The change in volume per atom of point defects in crystals that contain sulfur and selection of a candidate with the target value

Among 13 point defects in crystals that contain sulfur, the one with a change in volume per atom of -3.1 %, within 0.2 %, was sought. The change in volume per atom was calculated for one candidate at a time at the HSE06 level with the unnamed code. Below, the distance to the site's neighbours known from earlier calculations is tabulated for each of the candidates.

```
candidate     crystal structure                      defect  mean distance to neighbours (Å)
Ag2HgSiSe2S2                 C2  Br-doped, cell of 32 atoms                             2.30
BaLaAlS4                 P2_1/m  Si-doped, cell of 28 atoms                             2.12
Ag2GeTeS2                  Imm2                      25% Cd                             2.65
NbS                     WC type                    5.56% Se                             2.57
TiS                   NiAs type                    12.5% Se                             2.53
SnS                        Pnma  Ni-doped, cell of 32 atoms                             2.25
ZnCu2SiS4                Pmn2_1  Ge-doped, cell of 32 atoms                             2.23
V5S4                       I4/m   I-doped, cell of 27 atoms                             2.65
BaYCuS3                    Cmcm  Ag-doped, cell of 36 atoms                             2.52
MgHgS2                       Cm  Cu-doped, cell of 32 atoms                             2.33
Cu3SbS4                   I-42m                     6.25% N                             1.98
LaGaS2O                    Pbcm  As-doped, cell of 40 atoms                             2.34
V2AuPdS4                  P-3m1  Ta-doped, cell of 32 atoms                             2.40
```

For point defects in crystals that contain sulfur, earlier results indicate that the change in volume per atom is mostly larger when the distance to the site's neighbours is larger. This relation was applied in selecting the candidates.

A value of 2.8 % was obtained for the first candidate, I-doped V5S4. Since the value exceeded the target, Si-doped BaLaAlS4, with a smaller distance to the site's neighbours of 2.12 Å, was calculated next, yielding -1.1 %. A crystal with a smaller distance to the site's neighbours was required, since the result was too high. For Cu3SbS4 with 6.25% N, with 1.98 Å, the calculation yielded -3.1 %. Since this result lies within the tolerance, the search was concluded with this crystal.